# A wanted mean nearest-neighbour distance for FeNi3 (R-3m) by adjusting the strain along [0001] under uniaxial stress

The aim is the strain along [0001] under uniaxial stress at which FeNi3 (R-3m) has a mean nearest-neighbour distance of 2.42 Å, to within 0.01 Å. Calculations use PET-OMat-S in UPET 0.3.1. The choice is limited to -3.6, -2.4, -1.2 and 0 %, since calculations are possible at these settings and at no others.

The search begins at 0 %, with a result of 2.49 Å. It is known that stretching a crystal usually moves its atoms apart. Because the current value is too high, the next run used −2.4 % and obtained 2.46 Å. The step helped but fell short. Further on, at −3.6 %, the result is 2.42 Å. That result is within the tolerance, and the search stops after three runs.